**Screening of crystals that contain tantalum for a target density**

The task is to find which of 14 crystals that contain tantalum has a density of 8.9 g/cm³, within 0.3 g/cm³. The density is calculated for one candidate at a time with PBE in the unnamed plane-wave code. The table below gives the mean atomic mass for each candidate.

```
candidate	structure	mean atomic mass (u)
ZrTiTa2Si4	Pmm2	77
TaSi2	I4/mmm	79
Ta3Se3S	Cm	116
Ta6Si2B	P-62m	128
Sc2TaNbO8	C2	41
TaMoN	P4/nmm	97
Ta3NbO8	P4/mmm	64
YTaO4	P-4m2	56
Ta2Mo3	Fmmm	130
Sr2TaBiO6	P4/mmm	66
NaLiTaNbS6	R3	50
LiTa2HO6	R3	47
TiTaMo4	Amm2	102
TiTaSi3Ge	C2	64
```

Earlier results show that densities of crystals that contain tantalum mostly rise with their mean atomic masses. The choice of candidates follows this.

Ta3Se3S is calculated first and gives 10.0 g/cm³.

Too high. Moving to a lower mean atomic mass, the next run is TiTaMo4 (mean atomic mass 102 u), with a result of 10.5 g/cm³.

TiTaMo4 moved the result away from the target. The mean atomic mass is evidently an incomplete guide, and the search continues. Since the value is above the target, ZrTiTa2Si4 is chosen next for its lower mean atomic mass of 77 u. It yields 7.9 g/cm³.

From a straight line through the two most recent results, the target lies at a mean atomic mass of about 87 u. The next run is therefore TaSi2 (mean atomic mass 79 u), giving 8.9 g/cm³.

TaSi2 meets the target with 8.9 g/cm³, after four runs.